The aim is to find the thickness of a film with (11-20) faces at which the electron affinity of MgZnO2 (R3m) comes to 3.41 eV, within 0.01 eV, using HSE06@PBE calculations in GPAW. PBE was used beforehand to relax the crystal structures. The accessible settings are limited to 4.9, 6.5, 8.2 and 9.8 Å, and no intermediate values can be run.

The search starts at 9.8 Å, which gives 3.47 eV.
With the first run at the end of the available range and its result too high, all remaining candidates lie on one side. 8.2 Å is tried next and gives 3.41 eV.
The search is complete, since this value is within the tolerance.